# Finding the pressure that gives BaTiO3 (Amm2) the right refractive index

At what pressure does BaTiO3 (Amm2) arrive at a refractive index of 2.515, give or take 0.006? The search below answers this with PBEsol calculations in VASP 6.6.1. Runs are available at 0, 2.5, 5 and 10 GPa and at no other settings.

Starting at 0 GPa, the calculation returns 2.477. The search began at the edge of the range, where the result turned out too low. That narrowed the options to settings on one side only, and the following run, with 2.5 GPa, gives 2.511. This is within the tolerance of the target value, so no further runs are needed.